Finding the strain along [1-100] under uniaxial stress at which Ga2O3 (R-3c) reaches a target volume per atom

At which strain along [1-100] under uniaxial stress does the volume per atom of Ga2O3 (R-3c) reach 9.71 Å³, within 0.01 Å³? We answer this with PBEsol calculations in VASP. Only a fixed set of settings can be used. These are -1.5, -0.75, 0, +0.75 and +1.5 %.

Our first calculation is at 0 %. It yields 9.74 Å³. With the value too high, and knowing that stretching a crystal usually gives it more volume, we choose -0.75 %. This run gives 9.71 Å³. The result lies within the tolerance of the target value. We stop.